# Finding the biaxial strain in its plane that gives Re2WSe3S3 (single layer) a chosen film height

Here the task is to find the biaxial strain in its plane that brings the film height of Re2WSe3S3 (single layer) to 3.459 Å, with a tolerance of 0.007 Å. The runs are done with PBE in CP2K 2026.2. I can only run the calculation at -2, -1, 0, +1 and +2 %, so I will restrict the search to these settings.

At 0 % I obtain 3.441 Å.

This falls short of the target. To see which way the value moves, I add a run at -1 % and get 3.475 Å. No available setting works here. The target of 3.459 Å falls between the results of the neighbours -1 % and 0 %, and neither is within the tolerance. The closest is -1 % at 3.475 Å. Interpolating linearly, I would expect the target at roughly -0.5 %.